## Identification of a crystal with a prescribed Debye temperature among crystals that contain copper

Among 14 crystals that contain copper, the one with a Debye temperature of 151.71 K, within 10.00 K, is sought. The Debye temperature is calculated for one candidate at a time with MACE-MPA-0 in MACE.

For all candidates, the mean atomic mass is available beforehand. The values are listed below.

| candidate | mean atomic mass (u) |
|---|---|
| BaCuO2 (Pmma) | 58 |
| AlGaCu2Te2Se2 (C2) | 80 |
| CuAgPt2 (P4/mmm) | 140 |
| MnCu3Sb2 (P4mm) | 82 |
| Cu2Pt3 (P-3m1) | 142 |
| Al8CoNiCu4Pt2 (Fmm2) | 61 |
| In3Cu4Sn (Pmm2) | 90 |
| NiCuRu (I4mm) | 74 |
| CuGeAsS (R3m) | 61 |
| BaSr3Cu4O8 (Cm) | 49 |
| ScGaCu2O4 (P312) | 38 |
| Cu3Rh (R-3m) | 73 |
| VCu3 (P6_3/mmc) | 60 |
| CdCu2GeTe4 (P1) | 103 |

In earlier results for crystals that contain copper, the mean atomic mass and the Debye temperature mostly change in opposite directions. This relation, limited to crystals that contain copper, served as a guide in the search. The search is started with BaCuO2, which gives 303.37 K. Since the value is too high, the search moves to a higher mean atomic mass. For CdCu2GeTe4, with 103 u, 153.57 K is obtained. As this value lies within the tolerance of the target, the search among the crystals was concluded with this candidate.